### Pressure required for a target density in HfVO4 (P4/mmm)

For HfVO4 (P4/mmm), the pressure giving a density of 8.760 g/cm³, within 0.020 g/cm³, is located through PBEsol calculations in VASP 6.6.1. Permitted settings for the runs are 0, 3, 6, 9 and 12 GPa. Intermediate values are not available.

A first calculation at 9 GPa yields 8.686 g/cm³. The value is too low. Since pressure raises the density, the next run uses 12 GPa, which gives 8.768 g/cm³. With this result inside the tolerance, the search ends. It took two runs. Exactly 8.760 g/cm³ corresponds to roughly 11.71 GPa, by interpolation between the runs.